The question is which pressure brings the mean nearest-neighbour distance of SiGeO4 (Imm2) to 1.619 Å, within 0.001 Å. Calculations with r2SCAN in VASP answer it. Runs are available only at 0, 2.5, 5 and 7.5 GPa.

First run, at 0 GPa: 1.634 Å. The value is too high. Since pressure usually brings the atoms closer together, the next setting is 2.5 GPa, which gives 1.627 Å. A straight line through the last two runs reaches the target at about 5.4 GPa. The nearest available setting, 5 GPa, gives 1.623 Å. The last two runs, joined by a straight line, put the target near 7.5 GPa. The run at 7.5 GPa, the closest setting available, gives 1.619 Å. The target is 1.619 Å, and this result is within tolerance. The search ends after four runs.